Which of 12 crystals of space group P6_3mc has a maximum zone-centre phonon frequency without LO shift of 335.6 cm⁻¹, within 20.0 cm⁻¹? To find out, I calculated the maximum zone-centre phonon frequency without LO shift with PET-MAD-S 1.6+D3(BJ) in UPET for one candidate after another. Here are the candidates with their bulk modulus, as found in earlier calculations:

```
candidate  bulk modulus (GPa)
WAsBr                    49.9
LaTeCl                   45.6
GaInS2                   34.8
ZrSiC2                  161.0
MoPBr                    53.9
HfSiC2                  166.5
CaAlSbO                  62.4
In2SeS                   31.4
TiSiC2                  186.7
CaAlBiO                  56.4
CaAlAsO                  76.3
CaAlPO                   85.1
```

Among crystals of space group P6_3mc, the earlier calculations mostly pair a higher bulk modulus with a higher maximum zone-centre phonon frequency without LO shift. I applied this rule only to crystals of space group P6_3mc when choosing the next candidate.

1. For the first candidate, CaAlSbO, I obtained 774.6 cm⁻¹.
2. That is too high, so I moved to a crystal with a lower bulk modulus: In2SeS, at 31.4 GPa. It gave 282.7 cm⁻¹.
3. The last two results place the target at a bulk modulus of about 34.7 GPa on a straight line. Nearest among the remaining crystals is GaInS2 (34.8 GPa), which gave 329.0 cm⁻¹.

That matches the target of 335.6 cm⁻¹ within the tolerance, which makes this crystal the one sought. The search took three runs.